**Tuning the density of VCo2Sn (Heusler) by share of Co replaced by Ni**

Calculations with MACE-MPA-0 in MACE 0.3.16 were used to determine at which share of Co replaced by Ni the density of VCo2Sn (Heusler) came to 8.62 g/cm³, within 0.01 g/cm³. The calculations were restricted to the settings 0, 62.5, 75 and 100 %, and no other values were accessible.

Starting at 0 %, the first result was 8.88 g/cm³. Since the first run was at the limit of the range and gave too high a value, every remaining candidate lay on one side of it. The following run used 75 % and returned 8.66 g/cm³. Drawing a straight line through the last two results placed the target near 89 %. The closest setting available was 100 %, and it gave 8.62 g/cm³. The search was therefore finished, having reached 8.62 g/cm³ within the tolerance.